This brief records a search for the biaxial strain in the (100) plane that brings the volume per atom of ZrHfTi2Si8 (Pm) to 15.059 Å³, to within 0.030 Å³, using r2SCAN as implemented in VASP. The runs were restricted to -1.6, -0.8, 0, +0.8 and +1.6 %, and no other settings can be evaluated.

The search begins at 0 %, which gives 15.405 Å³.

At this stage the result is too high. It is known that stretching a crystal usually gives it more volume. The search therefore moves to -1.6 %, where the value is 15.065 Å³. The value is sufficiently close to the target of 15.059 Å³, and the search is complete after two runs.